## Looking through crystals of space group C2/m for a set value of longitudinal speed of sound

The question: which of 11 crystals of space group C2/m has a longitudinal speed of sound of 6.06 km/s, within 0.20 km/s? We calculate the longitudinal speed of sound with MACE-MPA-0 in MACE 0.3.16, one candidate at a time.

Earlier calculations give us the volume per atom of every candidate, listed below.

```
candidate   volume per atom (Å³)
Co3RuSi8                    13.5
W3Mo4                       15.8
CuAu3Sn4                    22.8
NbW2Mo3                     16.2
In2Ni3Bi2                   19.8
Zr5CN4                      12.4
TaNb4C5                     11.4
VMnAlB2                      9.6
LiLa3Au2O6                  19.2
Mg4SiGeO8                   10.4
ZrSiSn2O8                   11.5
```

For crystals of space group C2/m, earlier results suggest a simple rule: a larger volume per atom mostly means a lower longitudinal speed of sound. We follow it here.

First up is Zr5CN4, with a longitudinal speed of sound of 7.99 km/s. Since the result is above the target, we pick W3Mo4, with a larger volume per atom of 15.8 Å³. Result: 6.03 km/s. So this is the crystal we wanted, and the search ends here.